Question: which of 9 crystals of space group P-3m1 has a mean nearest-neighbour distance of 2.141 Å, within 0.040 Å? Mean nearest-neighbour distance was calculated one candidate at a time with r2SCAN in VASP 6.6.1.

The mean atomic mass of each candidate is already known:

```
candidate   mean atomic mass (u)
HfRuN2                      76.9
Zn2SnTe2Se                  97.3
CsMo2BiO8                   55.1
W3Mo5N8                     71.5
Be2PbS3                     53.6
Ta4V6GaSi                   93.9
BeAl2C2                     17.4
BaHfSb2O8                   57.3
Pb2SeS                     131.4
```

Among crystals of space group P-3m1, a higher mean atomic mass has mostly gone with a larger mean nearest-neighbour distance in earlier results, so the search uses that.

1. The first run, for Pb2SeS, gives 3.031 Å.
2. Since the value is too high, a lower mean atomic mass is needed. BaHfSb2O8, with 57.3 u, gives 1.965 Å.
3. A straight line through the last two results puts the target at a mean atomic mass of about 69.5 u. The closest remaining candidate is W3Mo5N8 (71.5 u), which gives 2.158 Å.

That is close enough to 2.141 Å to be within the tolerance, so this crystal is the one sought.